To find a crystal with a maximum zone-centre phonon frequency without LO shift of 424.1 cm⁻¹, within 20.0 cm⁻¹, candidates from a set of 15 crystals that contain vanadium are calculated one by one. The calculations use PET-MAD-S 1.6 in UPET 0.3.1. The table below lists the mean atomic mass of each candidate, which was known before the search began.

| candidate | mean atomic mass (u) |
|---|---|
| TaV3Si3Ge (Pmm2) | 61 |
| TaV2 (cubic Laves) | 94 |
| Zr2NbV2Re (C2/m) | 94 |
| TaVS5 (P-1) | 56 |
| Nb2V2CN3 (Cm) | 43 |
| Nb2V3C5 (I4/mmm) | 40 |
| V3Cu2TeS6 (P-62m) | 50 |
| NbV2CN2 (Immm) | 39 |
| VSiC2 (P6_3mc) | 26 |
| VMoSe5 (I4mm) | 77 |
| HfVSi2 (P2_1/m) | 71 |
| VRuGe (P-6m2) | 75 |
| Ti3VB4 (Pm) | 30 |
| Mg2VBO6 (R3) | 21 |
| VWSi3Ge (Cm) | 65 |

Among crystals that contain vanadium, earlier results suggest that the maximum zone-centre phonon frequency without LO shift mostly falls as the mean atomic mass rises. The search uses this to choose the next candidate. First, Ti3VB4 is calculated. Its maximum zone-centre phonon frequency without LO shift is 733.1 cm⁻¹. Too high, so the next choice is TaV3Si3Ge, whose mean atomic mass is higher (61 u). The result is 415.0 cm⁻¹. This crystal fits the search, and no further candidates are needed.